We determine, through calculations with MACE-MPA-0 in MACE, the biaxial strain in the (110) plane at which the density of MoSi2 (I4/mmm) equals 6.284 g/cm³ within 0.010 g/cm³. Runs were possible at -1.5, -0.75, 0, +0.75 and +1.5 % and at no other settings, which limits the question to these points.

We begin at 0 %, which yields 6.204 g/cm³. The value so far was too low. Because stretching a crystal usually lowers its density, the next run used -0.75 %, which gave 6.278 g/cm³. This lies within the tolerance, so the search ends here.